There are 10 crystals that contain tin to choose from, and the aim is a maximum atomic spin moment of 4.6 μB, within 0.2 μB. Each candidate's maximum atomic spin moment is computed separately at the PBE+U level in VASP 6.6.1. The volume per atom of every candidate is already known from previous calculations. The values are as follows.

\begin{tabular}{lrr}
\hline
candidate & structure & volume per atom (Å³) \\
\hline
Mn4SiSnO8 & I-4m2 & 11.88 \\
ZnCoSnO4 & Imma & 12.01 \\
GdCu2Sn2 & P4/nmm & 21.00 \\
Mn3GeSn3O8 & P1 & 19.22 \\
La3CrSnO8 & Cmcm & 16.07 \\
HfV2SnO8 & I-42m & 10.65 \\
Gd12Fe6Sn & Im-3 & 25.47 \\
CoAg2SnO4 & Pc & 15.62 \\
KCo2SnF9 & C2/c & 14.32 \\
Na4GdSn6 & P6\_3/mmc & 28.92 \\
\hline
\end{tabular}

Among crystals that contain tin, a larger volume per atom has generally gone together with a larger maximum atomic spin moment in earlier results. The search makes use of this.

1. First in line is HfV2SnO8, with a calculated maximum atomic spin moment of 1.1 μB.
2. To raise the result, a candidate with a larger volume per atom is needed, and Mn3GeSn3O8 (19.22 Å³) is calculated next, giving 4.6 μB.

This is the crystal that was looked for, and no further candidates need be examined.